This section follows a search for the biaxial strain in the (111) plane that brings the in-plane stress of AlN (rock salt) to 6.5 GPa, with a tolerance of 1.0 GPa, based on PBEsol runs in VASP 6.6.1. Runs are available at -2, -1, +1 and +2 % and at no other settings, which means the setting in question can only be one of these.

At -1 %, the first value obtained is -7.6 GPa. It is known that more stretching needs more tensile stress. With the current value too low, this pointed the search toward +2 %, and the run there gave 13.3 GPa. From a straight line through the last two runs, the target should be reached at about +1.0 %. The next run is therefore made at +1 %, the nearest setting available, and gives 7.0 GPa. Since the value is within the tolerance, the search ends at this run, having used three runs in total.